Calculations with PBE in CP2K seek the biaxial strain in the (001) plane at which the mean nearest-neighbour distance of Si (diamond) equals 2.329 Å, within 0.002 Å. Calculations are available only at -3.6, -2.4, -1.2 and 0 %.

A first calculation at 0 % yields 2.364 Å. The last result was too high. In general, stretching a crystal usually moves its atoms apart. This led to −1.2 % as the next setting, with a result of 2.352 Å. A linear estimate from the last two runs puts the target near −3.5 %. The closest setting is −3.6 %, which gives 2.329 Å. The result lies within the tolerance. No further runs were needed.